We screen 10 films that contain ruthenium for a surface energy of 1.6 J/m², with a tolerance of 0.1 J/m². Each calculation uses LDA in GPAW 26.7.0 and treats a single candidate.

The following table lists the mean nearest-neighbour distance of every candidate from earlier calculations.

```
candidate	crystal structure	film	mean nearest-neighbour distance (Å)
NbAlRu2(110)	P4/mmm	6.5 Å	2.567
Al2Ru(110)	antifluorite	4.1 Å	2.372
AlRu(110)	CsCl type	4.2 Å	2.548
Ga2CoRu(110)	P4/mmm	8.2 Å	2.449
TiRu(110)	CsCl type	12.8 Å	2.569
ScRuGe(10-10)	P-62m	11.9 Å	2.540
Al2CoRu(001)	P2_1	4.7 Å	2.372
Ga3Ru(100)	P4_2/mnm	12.8 Å	2.420
RuGe(001)	P2_13	12.0 Å	2.431
RhRu2(001)	C2/c	10.6 Å	2.573
```

Among films that contain ruthenium, those with a larger mean nearest-neighbour distance mostly have a higher surface energy, according to earlier results. The search uses this trend.

1. The search begins with Ga3Ru(100). Its surface energy is 2.2 J/m².
2. This exceeds the target. The next candidate has a smaller mean nearest-neighbour distance. We choose Al2Ru(110), with 2.372 Å, which yields 1.7 J/m².

The search is complete after two runs, as this crystal meets the target within the tolerance.